Calculations with MS-PBEl in VASP determine which share of Zn replaced by Cd brings the maximum gap near the Fermi level of ZnTe (zinc blende) to 1.317 eV, within 0.004 eV. Structural relaxation was done in advance, with HSE06. The settings at which a run can be performed are 0, 3.7, 6.25 and 12.5 %, and no intermediate values are available.

Run 1 is made at 3.7 %. Result: 1.329 eV. Since the value is too high and its dependence on the setting is not yet known, a second run is made at 6.25 %. It gives 1.318 eV. This is within the tolerance of the target, and the search stops after two runs.